### Fermi velocity of BSbN2 (R3m) as a function of biaxial strain in the (0001) plane

We determine, with PBEsol in VASP 6.6.1, the biaxial strain in the (0001) plane at which BSbN2 (R3m) attains a Fermi velocity of 5.15 ×10⁵ m/s to within 0.01 ×10⁵ m/s. Calculations are available only at -2.4, -1.6, -0.8 and 0 %.

We begin at 0 % and obtain 4.97 ×10⁵ m/s. The first run, at an extreme setting, gave a value too low, so only settings on one side remain. −0.8 % is next and gives 5.06 ×10⁵ m/s.

Linear estimation puts the target at about −1.60 %. The nearest setting available is −1.6 %, giving 5.15 ×10⁵ m/s. This satisfies the tolerance, and the search is complete after three runs.

Below, each run is listed in the order in which it was made.

```
strain (%)  mean Fermi velocity (×10⁵ m/s)
0                                     4.97
−0.8                                  5.06
−1.6                                  5.15
```